**A chosen Fermi velocity sought among crystals of space group P4/mmm that contain nitrogen**

It was to be found which of 9 crystals of space group P4/mmm that contain nitrogen reaches a Fermi velocity of 4.7 ×10⁵ m/s, within 0.1 ×10⁵ m/s. For this, the candidates were calculated one at a time with PBE, using SIESTA. Listed below is the volume per atom of each candidate, taken from earlier calculations.

```
candidate  volume per atom (Å³)
TaCrN2                     10.1
NbCrN2                     10.1
HfNbCN                     11.7
Zr2CN                      12.6
TaVCN                      10.1
TaRuCN                     10.6
TiTaCN                     10.5
TaVN2                      10.0
TiNbN2                     10.3
```

In the search, use was made of earlier results for crystals of space group P4/mmm that contain nitrogen, which show that a higher Fermi velocity is mostly found together with a larger volume per atom.

For TaVCN, the first candidate, the Fermi velocity came out as 5.1 ×10⁵ m/s. The result exceeded the target, and TaVN2, whose volume per atom was 10.0 Å³, was chosen for its smaller volume per atom. It gave 4.7 ×10⁵ m/s. This lies within the tolerance, and the search was stopped after two runs, with this crystal as the result.